The aim is to find which of 12 crystals that contain zinc has a formation energy of −0.40 eV/atom, within 0.05 eV/atom. The formation energy is calculated with MACE-MPA-0 in MACE, one candidate at a time. The following table summarizes the mean nearest-neighbour distance of the candidates, as obtained in earlier calculations.

```
candidate	structure	mean nearest-neighbour distance (Å)
Mg2ZnPd	P4/mmm	2.792
Zn4CdO5	Cm	2.022
ZnCd2Ag4Pd	R-3m	2.805
Zn4Hg4Te3SeS4	P3m1	2.482
ZnCd2CuGe2O8	Pm	2.004
HfZn2SiO6	R3	1.880
ThLaZn4	Pmmm	2.848
Mg3ZnSe4	P-6m2	2.578
Ba3CaZn2N4	Amm2	2.128
Zn7CdS8	P3m1	2.370
MgZnGe2O4	Cm	1.974
ZnCdSe2	R3m	2.542
```

The choice is guided by earlier results for crystals that contain zinc, in which a larger mean nearest-neighbour distance was mostly accompanied by a higher formation energy.

The first candidate is Mg3ZnSe4, whose formation energy comes out as −1.04 eV/atom. The value falls short of the target. The next choice is ThLaZn4, which has a larger mean nearest-neighbour distance of 2.848 Å, and the calculation gives −0.32 eV/atom. A linear estimate from the last two results suggests a mean nearest-neighbour distance of roughly 2.818 Å. The closest remaining candidate is ZnCd2Ag4Pd (2.805 Å), which yields −0.09 eV/atom. The calculation for ZnCd2Ag4Pd does not follow the expected trend and takes the result further from the target. This indicates that more than the mean nearest-neighbour distance is involved, and the search carries on. Because the last result is too high, the search moves to a crystal with a smaller mean nearest-neighbour distance, namely Mg2ZnPd (2.792 Å). The result is −0.43 eV/atom. This crystal meets the target of −0.40 eV/atom within the tolerance, and the search ends after four runs.